Target: an ionisation energy of 7.240 eV, within 0.100 eV, from a pool of 11 films with (010) faces. Each run covers one candidate, using PBE in CP2K 2026.2. Below, each candidate is listed with its band gap from earlier calculations.

```
candidate       crystal structure                     film  band gap (eV)
PbCO3(010)                   Pnma                   10.5 Å            3.4
Li2TaNbO6(010)               Amm2                   13.3 Å            3.3
YTaO4(010)                   P2/c                   16.6 Å            4.1
TiO2(010)                    Pbcn                   11.2 Å            2.6
AlGaInAs3(010)               Imm2                    8.3 Å            1.1
Ca2HF3(010)                     –    7 Å, H at the surface            4.9
Sb4Te5Se(010)                  Cm                    6.3 Å            0.5
HfTiO4(010)                P2_1/m                    3.6 Å            3.8
Nb2Se3(010)                P2_1/m                    5.2 Å            0.3
InSbTe3(010)                   Cc                   12.2 Å            0.8
AlGa2AsP2(010)                  –  12 Å, As at the surface            1.1
```

For films with (010) faces, earlier results mostly pair a larger band gap with a higher ionisation energy. Candidates are picked with this in mind. First up is AlGaInAs3(010): 5.013 eV. With the result too low, we turn to HfTiO4(010), which has a larger band gap (3.8 eV). Result: 8.009 eV. A linear estimate based on the last two results gives a band gap of about 3.1 eV. Of the remaining crystals, Li2TaNbO6(010) is closest at 3.3 eV, and its result is 7.796 eV. With the result too high, we turn to TiO2(010), which has a smaller band gap (2.6 eV). Result: 7.176 eV. With this result, the crystal that was looked for is found after four runs.